The question is at which strain along [010] under uniaxial stress the density of La2Al4Cu3Ag3 (Amm2) reaches 6.627 g/cm³, within 0.004 g/cm³. I answer it with PBE calculations in VASP 6.6.1. I can run the calculations only at the following settings: -1.6, -0.8, 0, +0.8 and +1.6 %.

I begin with a run at 0 % and obtain 6.584 g/cm³. So far the value is too low. It is known that stretching a crystal usually lowers its density. I therefore choose −1.6 % as the next setting and obtain 6.627 g/cm³. That meets the target of 6.627 g/cm³ within the tolerance, and the search ends after two runs.